Which biaxial strain in the (100) plane puts the band gap of ZrHfGe2O8 (I-4) at 3.79 eV, within 0.02 eV? Calculations with PBE in VASP settle it. Runs are only available at 0, +1, +2 and +3 %.

A first run at 0 % gives 3.91 eV.

The value from the first run, at the edge of the available settings, is too high. That leaves one direction only, and +1 % gives 3.80 eV.

That is close enough, so the search stops after two runs.